Calculations with LDA in VASP are used to find, among 10 films with (11-20) faces that contain sulfur, a crystal whose electron affinity equals 2.004 eV to within 0.090 eV. Only one candidate is calculated at a time. The geometries were not relaxed in these calculations but had been optimized earlier with r2SCAN.

The following table lists the band gap of the candidates as determined in earlier calculations.

| candidate | crystal structure | film | band gap (eV) |
|---|---|---|---|
| CdPb4Te4S(11-20) | R3m | 8.8 Å | 0.944 |
| Ba2Li2CS(11-20) | P-6m2 | 8.3 Å | 0.151 |
| KBiS2(11-20) | R-3m | 8.2 Å | 1.952 |
| InCdSbS(11-20) | R3m | 11.0 Å | 0.736 |
| Li2S(11-20) | P6_3/mmc | 7.8 Å | 3.207 |
| Zn2TeS(11-20) | R3m | 6.1 Å | 1.784 |
| Hg2TeS(11-20) | R3m | 4.4 Å | 1.206 |
| Pb2TeS(11-20) | R-3m | 4.4 Å | 1.378 |
| HgGeS(11-20) | P3m1 | 7.1 Å | 1.111 |
| Mg4Se3S(11-20) | P-6m2 | 6.7 Å | 2.153 |

For films with (11-20) faces that contain sulfur, a larger band gap has been found in earlier results to go mostly with a smaller electron affinity, and the selection was guided accordingly.

A first calculation is performed for InCdSbS(11-20) and yields an electron affinity of 4.418 eV. This result is too high, so a crystal with a larger band gap is taken next: Li2S(11-20), with a band gap of 3.207 eV. It gives 2.041 eV. This crystal is thus the one sought, and no further candidates were calculated. In total, two runs were made.